We search 9 single layers for one with an in-plane Young's modulus of 76.01 N/m, within 0.60 N/m, and calculate the in-plane Young's modulus with rVV10 in the unnamed plane-wave code for one candidate at a time.

Earlier calculations provide the mean nearest-neighbour distance of each candidate, listed below.

| candidate | mean nearest-neighbour distance (Å) |
|---|---|
| GeBi2Te2Se2 | 2.9574 |
| Sc2GeTe3Se | 2.8279 |
| Sc2SnTe2Se2 | 2.8359 |
| SnBi2Te2Se2 | 3.0229 |
| GeBi2Te3Se | 3.0145 |
| GeSb2Te2Se2 | 2.9079 |
| SnAs2Te2Se2 | 2.8435 |
| SnSb2Te2Se2 | 2.9746 |
| GeSb2Te3Se | 2.9640 |

For single layers, earlier results show that the in-plane Young's modulus mostly falls as the mean nearest-neighbour distance rises, with a larger mean nearest-neighbour distance giving a lower in-plane Young's modulus. This steers the search.

First we calculate SnBi2Te2Se2 and obtain 68.43 N/m.

Too low. We therefore turn to GeBi2Te2Se2, whose mean nearest-neighbour distance is smaller at 2.9574 Å, and obtain 68.67 N/m.

To bring the value up, we take GeSb2Te2Se2, a crystal with a smaller mean nearest-neighbour distance of 2.9079 Å. The result is 75.97 N/m.

This is the crystal in question, and the search ends after three runs.